We look for the biaxial strain in the (010) plane at which TiSi2 (Fddd) has a volume per atom of 13.54 Å³. A deviation of up to 0.03 Å³ is accepted. Each run is a PBE calculation with VASP. Runs can be done at -2.4, -1.6, -0.8 and 0 % and nowhere else. Any answer has to come from one of these settings.

At 0 %, the first calculation gives 14.17 Å³. The last result is too high. The relevant physics is that stretching a crystal usually gives it more volume. −1.6 % lies on the side this suggests. Its result is 13.75 Å³.

A linear estimate from the last two points puts the target near −2.40 %. We run −2.4 %, the closest setting. It gives 13.55 Å³. This matches 13.54 Å³ within the tolerance. No further runs are needed.